Which of 17 crystals of space group P4/mmm that contain silver has a density of 6.8 g/cm³, within 0.3 g/cm³? We calculate the density one candidate at a time with PBEsol in VASP 6.6.1. Known values of the mean atomic mass for the candidates:

| candidate | mean atomic mass (u) |
|---|---|
| KAg | 73.48 |
| AgAu2N | 128.95 |
| AlAg2F5 | 42.21 |
| Cs2AgSbI6 | 125.69 |
| AlCuAg2 | 76.57 |
| NaAgF2 | 42.21 |
| MgAg5P | 84.95 |
| Cu2AgRh | 84.47 |
| Ag4BN2Cl | 63.22 |
| LiLaAg2 | 90.40 |
| NaAgBr2 | 72.67 |
| MgZnAg6 | 92.11 |
| TiAl2Ag | 52.43 |
| GaInAg6 | 103.97 |
| NiAg2Rh | 94.34 |
| NaAgCl2 | 50.44 |
| Zr2NiAg | 87.25 |

Among crystals of space group P4/mmm that contain silver, mean atomic mass and density mostly rise together: a higher mean atomic mass tends to mean a higher density. This guides our choice. The search begins with AgAu2N. The result is 11.3 g/cm³. Above target. Cu2AgRh has a lower mean atomic mass, 84.47 u, and gives 10.6 g/cm³. Too high. Next is AlAg2F5, whose mean atomic mass is lower, at 42.21 u. The result is 5.1 g/cm³. A straight line through the last two results puts the target at a mean atomic mass of about 55.27 u. Of the remaining crystals, TiAl2Ag comes nearest (52.43 u). It gives 5.5 g/cm³. The value is below the target. We move to a higher mean atomic mass and try Ag4BN2Cl (63.22 u), which gives 6.8 g/cm³. That is the crystal we were after. The search ends.